Step by step: choosing the pressure for a wanted density in Sc2PCl (Fmmm)

In this example we wanted to know at which pressure the density of Sc2PCl (Fmmm) reached 3.598 g/cm³, within 0.020 g/cm³. We answered this with r2SCAN calculations in VASP 6.6.1. We restricted ourselves to 0, 3, 6 and 9 GPa, because no calculations could be carried out at any other setting.

We began with a run at 0 GPa, which gave 3.185 g/cm³. We were too low at this stage. Since pressure raises the density, we moved to 6 GPa, on the side that should correct this. That run gave 3.480 g/cm³.

From the last two points, a straight line gave about 8.4 GPa for the target. The nearest available setting was 9 GPa. It gave 3.607 g/cm³. That was close enough, and the search ended here.